The minimum direct gap of 13 crystals of three elements is calculated one candidate at a time, with HSE06@PBE in GPAW, until one reaches 1.1 eV within 0.2 eV. Before these calculations, each structure was relaxed with PBEsol. The following table gives the known mean atomic mass of each candidate.

```
candidate	mean atomic mass (u)
Pb2P2S7 (C2)	64
Al3GaSb4 (Pm)	80
CaMg2P2 (P-3m1)	30
Mg5HgS6 (P3m1)	43
HfSi3O8 (C2)	33
K5AgTe3 (P-62m)	76
Si5GeN8 (Pm)	23
Al4As3P (Amm2)	45
Si2P2O (Cmc2_1)	27
Zn6TeS5 (P3m1)	57
Al5InP6 (P3m1)	36
Hf3GeO8 (P3)	61
MgSnN2 (I-42d)	43
```

Within crystals of three elements, earlier results show mean atomic mass and minimum direct gap mostly moving in opposite directions, a higher mean atomic mass with a smaller minimum direct gap. This guides the search.

For Pb2P2S7, the first candidate, the minimum direct gap is 2.8 eV. Too high. Next is a crystal with a higher mean atomic mass: Al3GaSb4, at 80 u. It gives 1.1 eV. This meets the target within the tolerance, so the search ends here with this crystal.